# Adjusting the mean nearest-neighbour distance of La2MgS4 (spinel) by varying the pressure

Which pressure brings the mean nearest-neighbour distance of La2MgS4 (spinel) to 2.554 Å, within 0.004 Å, was established by successive LDA calculations with CP2K. Only the settings 0, 1.5, 3 and 4.5 GPa can be examined, as the runs are restricted to these values.

Starting at 0 GPa, the calculation gives 2.629 Å.

Because pressure usually brings the atoms closer together, a result that is too high points to the side of the range where 1.5 GPa lies, and the run at that setting gave 2.601 Å.

A linear estimate based on the two most recent runs places the target near 4.0 GPa, so the next calculation is made at 4.5 GPa, the closest available setting. It yields 2.555 Å.

This lies within the tolerance, and the search ended there.

In the table below, the runs described above appear in the sequence in which they were performed.

| pressure (GPa) | mean nearest-neighbour distance (Å) |
|---|---|
| 0 | 2.629 |
| 1.5 | 2.601 |
| 4.5 | 2.555 |